## Finding the shear strain between [110] and [001] at which V3Ge (Pm-3n) reaches a given density of states near the Fermi level

At which shear strain between [110] and [001] does V3Ge (Pm-3n) have a density of states near the Fermi level of 1.519 states/eV per atom, within 0.008 states/eV per atom? The calculations below, done with LDA in CP2K, answer this. Before these calculations, the structures were relaxed with r2SCAN, a different method. Settings other than 0, +1.8, +3.6 and +5.4 % cannot be run.

At 0 %, the first run gives 1.599 states/eV per atom.

With the first run at the limit of the range giving a value that was too high, every remaining setting lies on one side of it. Next in line was +3.6 %, which gave 1.521 states/eV per atom. The result is within the tolerance. The search is finished after two runs.